For BaSb2O6 (P-31m), we vary the biaxial strain in the (0001) plane until the density matches 5.250 g/cm³ within 0.010 g/cm³. All runs use PBE in the unnamed code. The available settings are limited to -1.2, 0, +1.2 and +2.4 %.

We start at 0 % and obtain 5.387 g/cm³.
The current value is too high. Since stretching a crystal usually lowers its density, the next run uses +1.2 % and gives 5.315 g/cm³.
A straight line through the last two runs reaches the target at about +2.3 %. The nearest available setting is +2.4 %, which gives 5.245 g/cm³.
The result meets the target of 5.250 g/cm³ within the tolerance, so the search stops after three runs.

All runs from the procedure above appear in the following table in the order we carried them out.

```
strain (%)  density (g/cm³)
0                     5.387
1.2                   5.315
2.4                   5.245
```